Control of the strain along [100] under uniaxial stress to set the transverse strain of Ta2W2CN (P2/m)

For Ta2W2CN (P2/m), the strain along [100] under uniaxial stress required for a transverse strain of 0.32 % within 0.06 % is located by successive PBEsol runs in VASP 6.6.1. Calculations are available only at the following settings: -1.5, -0.75, +0.75 and +1.5 %.

At +0.75 %, the initial calculation yields -0.28 %.
The result so far is too low. Given that a crystal that is stretched in one direction usually shrinks across it, -0.75 % is chosen next and yields 0.28 %.
With this result inside the tolerance, the search concludes after two runs.